Target: a shear modulus of 75.6 GPa ± 3.0 GPa, sought among 11 crystals that contain lead. Each candidate is a separate SevenNet-0 calculation in SevenNet. Earlier calculations give the following values of volume per atom for the candidates:

```
candidate            volume per atom (Å³)
TiTaPb2O6 (Fm-3m)                    13.2
BaHf2PbO6 (Pmm2)                     14.7
Pd3GePb2 (R-3m)                      19.7
Cs2CdPbBrCl5 (Pmmm)                  34.9
Hf4Ni4SiPb3 (P-43m)                  19.0
Si5Ge3PbC3 (Cm)                      16.2
PbSnS2 (P4/mmm)                      26.0
CoHgPb4 (I422)                       25.9
BaSrPb2HF7 (Amm2)                    18.1
Sr6SnPbO2 (Fm-3m)                    28.2
SnPb2Te2Se (Imm2)                    33.3
```

The choice was guided by earlier results for crystals that contain lead: where the volume per atom is larger, the shear modulus is mostly lower. The search begins with SnPb2Te2Se, whose shear modulus comes out at 17.1 GPa. The value is below the target, so BaHf2PbO6 is chosen for its smaller volume per atom of 14.7 Å³. Its result is 75.9 GPa. That matches 75.6 GPa closely enough, so the search stops after two runs.